Worked example: the biaxial strain in the (001) plane at which KMgF3 (cubic perovskite) reaches a given strain normal to the plane

Worked exercise: using PBEsol in VASP, determine the biaxial strain in the (001) plane for which the strain normal to the plane of KMgF3 (cubic perovskite) equals 0.9 % to within 0.1 %. The calculations can be carried out only at the following settings: -1.6, -0.8, +0.8 and +1.6 %.

At -0.8 % the calculation gives 0.5 %.

It is known that a crystal that is stretched in a plane usually gets thinner across it. With the present result too low, that points us towards -1.6 %, and the calculation there gives 1.0 %.

This lies within the tolerance, so we are finished after two runs.

By interpolation between the runs made, the value would equal 0.9 % at roughly -1.440 %.